### Picking a crystal by its lattice parameter a among crystals of space group R3 that contain iridium

The task: find, among 8 crystals of space group R3 that contain iridium, a crystal whose lattice parameter a is 7.01 Å within 0.07 Å. We run PBEsol in Quantum ESPRESSO 7.5, one candidate at a time.

Here is the mean atomic mass of every candidate, which we know beforehand.

| candidate | mean atomic mass (u) |
|---|---|
| Li2IrOsO6 | 49.2 |
| Fe3PdIr3 | 121.5 |
| Ir3RuSi3Ge | 104.3 |
| Co3IrSi4 | 60.2 |
| NiIr3Si4 | 93.5 |
| V2IrRuO6 | 49.1 |
| VIr3O6 | 72.4 |
| Li2IrReO6 | 48.8 |

In earlier results for crystals of space group R3 that contain iridium, the lattice parameter a was mostly larger where the mean atomic mass was higher. This tells us which candidate to try next.

For V2IrRuO6, the first candidate, the lattice parameter a is 4.90 Å. The result falls short, so we pick Ir3RuSi3Ge, whose mean atomic mass is higher at 104.3 u. We get 6.69 Å. Fit a straight line to the last two results and the target falls at a mean atomic mass of roughly 114.2 u. We take Fe3PdIr3, with 121.5 u, and get 7.00 Å. So this crystal is the one we were looking for.